Which of 14 crystals that contain molybdenum has a transverse speed of sound of 2.96 km/s, within 0.07 km/s, was determined by calculating the transverse speed of sound of the candidates one by one with PET-MAD-S 1.6 in UPET.

For each candidate, the mean nearest-neighbour distance obtained in earlier calculations is summarized in the table below.

```
candidate          structure  mean nearest-neighbour distance (Å)
Ru2Mo2P3C               P3m1                                 2.33
Cu2RuMo               P4/mmm                                 2.58
Ta3MoC2                 P3m1                                 2.17
Ti2NbMoN4               P2/m                                 2.12
TaWMoC2                  R3m                                 2.13
Hf2MoCN2                P3m1                                 2.19
Nb2Mo3N5               P-6m2                                 2.20
HfNb2MoN4                 Cm                                 2.18
MoSiC2                   R3m                                 1.92
Ti2PtMoSi4                Pm                                 2.47
TiW2MoSi5                 Cm                                 2.59
NaMoS3      cubic perovskite                                 2.57
TiRu2Mo               P4/mmm                                 2.64
Zr2Mo2SiC3            P6_3mc                                 2.26
```

For crystals that contain molybdenum, earlier results indicate that the transverse speed of sound is mostly lower when the mean nearest-neighbour distance is larger. This relation was applied in selecting the candidates.

Initially, Zr2Mo2SiC3 was calculated, and its transverse speed of sound was found to be 4.02 km/s.

This result is too high, so a crystal with a larger mean nearest-neighbour distance was chosen next: TiW2MoSi5, whose mean nearest-neighbour distance is 2.59 Å. It gave 3.81 km/s.

As the value was too high, TiRu2Mo was taken next because of its larger mean nearest-neighbour distance of 2.64 Å. A value of 2.71 km/s was obtained.

The search was ended without a match after three runs. From the results obtained and the rule used to guide the search, the wanted crystal would be expected to have a mean nearest-neighbour distance between 2.59 Å and 2.64 Å, but none of the untried candidates falls within this interval. The closest value was found for TiRu2Mo, at 2.71 km/s.